Finding the biaxial strain in the (001) plane that gives SrTiO3 (cubic perovskite) a target band gap

The aim of this search is to find the biaxial strain in the (001) plane at which the band gap of SrTiO3 (cubic perovskite) reaches 2.264 eV, within 0.010 eV. Each run is an r2SCAN calculation in Quantum ESPRESSO 7.5. The calculations start from structures that were relaxed earlier with PBEsol. The set of settings for which runs can be carried out is fixed to 0, +1, +2 and +3 %.

The starting point is +1 %, and the result there is 2.350 eV. The value so far is too high, but one run gives no direction. A second run at +3 % gives 2.243 eV. With the target between the values found at +1 % and +3 %, the search continues at +2 %, in between. The result is 2.294 eV. The search ends without a setting inside the tolerance. Between +2 % and +3 %, two adjacent settings, the result passes through 2.264 eV, yet neither run is close enough. The nearer one is +3 %, giving 2.243 eV, and a linear estimate puts the target at roughly +2.6 %.